Suppose we need the minimum direct gap of Y3Si6N11 (P4bm) to be 3.16 eV, within 0.01 eV. We find the strain along [001] under uniaxial stress that achieves this by calculating with PBE in VASP at one setting after another. The available settings are -2, -1, 0, +1 and +2 %. Any answer therefore has to be one of these values.

To start, we try 0 %, which gives 3.08 eV. The value is below the target. With only one point we cannot yet say in which direction to move, so we try −2 % next and get 3.16 eV. This meets the target within the tolerance, and the search stops here. All together, two runs were made.